Search over pressure for a target density in SrZrAl2O6 (Imm2)

At which pressure does the density of SrZrAl2O6 (Imm2) come to 5.21 g/cm³, to within 0.01 g/cm³? Calculations with CHGNet 0.3.0 in the chgnet package are used to answer this. Calculations are available only at the following settings: 0, 1.5, 3 and 6 GPa.

At 0 GPa, the initial calculation yields 5.12 g/cm³.

So far the result is too low. It is known that pressure raises the density. The search therefore moves to 3 GPa, which yields 5.21 g/cm³. This is close enough to the target of 5.21 g/cm³ to satisfy the tolerance. The search therefore ends, having required two runs.